### Screening crystals of space group C2/m for a given maximum zone-centre phonon frequency without LO shift

We searched 13 crystals of space group C2/m for a maximum zone-centre phonon frequency without LO shift of 180.87 cm⁻¹ within 30.00 cm⁻¹, calculating one candidate at a time with SevenNet-0+D3(BJ) in SevenNet. Below are the bulk moduli of the candidates, as found in earlier calculations.

| candidate | bulk modulus (GPa) |
|---|---|
| HfNbO4 | 174.7 |
| HfSiGe2O8 | 219.4 |
| MgZnCl4 | 22.3 |
| Sr2ScTaO6 | 151.8 |
| BiSbTeSe2 | 44.3 |
| HfGeO4 | 145.7 |
| HfTi2SiO8 | 217.0 |
| ZnCdBr4 | 18.9 |
| Sc3Al2N5 | 271.2 |
| Bi4Se3S3 | 43.2 |
| WSiGe2O8 | 216.1 |
| La2ScAlO6 | 164.2 |
| Sr2ZnTeO6 | 121.7 |

Earlier results for crystals of space group C2/m show that those with a higher bulk modulus mostly have a higher maximum zone-centre phonon frequency without LO shift, which guides the choice.

The first candidate is La2ScAlO6, with a maximum zone-centre phonon frequency without LO shift of 709.24 cm⁻¹.

Since the value is too high, we pick ZnCdBr4 with its lower bulk modulus (18.9 GPa) and obtain 167.37 cm⁻¹.

The target, 180.87 cm⁻¹, is met within tolerance, so the search ends with this crystal after two runs.